### On the biaxial strain in the (001) plane at which Zn2SnO4 (Pbam) attains a set density

The search concerns Zn2SnO4 (Pbam): which biaxial strain in the (001) plane gives a density of 6.345 g/cm³, within 0.005 g/cm³? It is carried out with PBEsol in SIESTA. No settings other than -0.5, 0, +0.5 and +1 % are available for runs.

The search begins at 0 %, which gives 6.384 g/cm³.
So far the result is too high. It is known that stretching a crystal usually lowers its density. The next setting was therefore +1 %, which gave 6.314 g/cm³.
A linear estimate from the last two runs puts the target near +0.56 %. The closest setting available is +0.5 %, which gives 6.347 g/cm³.
The target of 6.345 g/cm³ is met within the tolerance. The search is complete after three runs.